AlGaInSb3 (Imm2): strain along [001] under uniaxial stress required for a target uniaxial stress

The task is to find the strain along [001] under uniaxial stress that brings the uniaxial stress of AlGaInSb3 (Imm2) to -0.3 GPa, within 0.1 GPa, with PBEsol calculations in the unnamed plane-wave code. Runs could be performed at -1, -0.5, +0.5 and +1 % and at no other settings.

A first calculation at -1 % gives -0.5 GPa. Since more stretching needs more tensile stress and the present value is too low, -0.5 % is the natural next setting. It yields -0.2 GPa. This is close enough to the target, and two runs suffice. An interpolation between the runs places exactly -0.3 GPa at about -0.667 %.